### CaMgMo2N6 (Cm): biaxial strain in the (010) plane required for a given volume per atom

At which biaxial strain in the (010) plane does the volume per atom of CaMgMo2N6 (Cm) come to 14.01 Å³, within 0.03 Å³? This is determined by calculations with PET-OMAD-S in UPET. Runs can only be made at the following settings: -2, -1, 0, +1 and +2 %.

At +2 %, the first calculation yields 14.14 Å³.

The result so far is too high, and stretching a crystal usually gives it more volume. On that basis the search continues with +1 %, which returns 13.99 Å³.

That meets the target of 14.01 Å³ within the set tolerance, so no further runs are needed.